The goal is a mean nearest-neighbour distance of 2.192 Å, within 0.010 Å. The candidates are 8 crystals that contain nickel. We compute them one by one using PBEsol in SIESTA.

We do know the mean atomic mass of every candidate. The table lists it:

```
candidate   structure  mean atomic mass (u)
Ni4Mo            I4/m                  66.1
FeNi3            Pmmn                  58.0
NiPdSi2        P2_1/m                  55.3
Ni3Sb4           C2/m                  94.7
Ni2PdPtGe4         Pm                  88.7
Ni3S4           Fd-3m                  43.5
Ni3Te4           C2/m                  98.1
NiAs2            Pnnm                  69.5
```

We can lean on earlier results for crystals that contain nickel. In those, the mean nearest-neighbour distance is mostly larger where the mean atomic mass is higher. So we pick candidates with that in mind.

Take Ni3Te4 first. It gives 2.601 Å. The result is too high, so the next mean atomic mass should be lower. Ni3S4 has 43.5 u. It gives 2.187 Å. That is close enough to the target. This crystal is the one, and it took two runs to find.